## Hunting for a particular density of states near the Fermi level among crystals that contain niobium

The task is to find, among 13 crystals that contain niobium, one with a density of states near the Fermi level of 1.047 states/eV per atom, give or take 0.030 states/eV per atom. Candidates are calculated one by one with SOGGA in VASP. The table that follows sets out the volume per atom for each candidate, taken from earlier calculations.

```
candidate  structure  volume per atom (Å³)
ZrNb3C4         Cmmm                11.300
Nb6AlSnC2      Fm-3m                15.653
NbSi            Cmcm                14.989
Nb4CN2         I-4m2                11.801
Nb3B2         P4/mbm                12.334
NbAl6Mo       P4/mmm                15.168
NbCu6Mo       P4/mmm                12.574
Ta2Nb2CN        P3m1                13.432
NbN          WC type                10.563
ZrNb2CN2        Imm2                11.064
Nb3Ru          Fm-3m                16.102
TiNbCN          P4mm                10.157
Nb3W           Fm-3m                16.798
```

Earlier results for crystals that contain niobium show that those with a larger volume per atom mostly have a higher density of states near the Fermi level as well, which helps to guide the choice.

First up is Nb3B2: its density of states near the Fermi level comes out at 0.280 states/eV per atom. Too low, so we turn to a larger volume per atom, choosing Nb3W (16.798 Å³), which gives 1.049 states/eV per atom. This crystal is the one the search set out to find.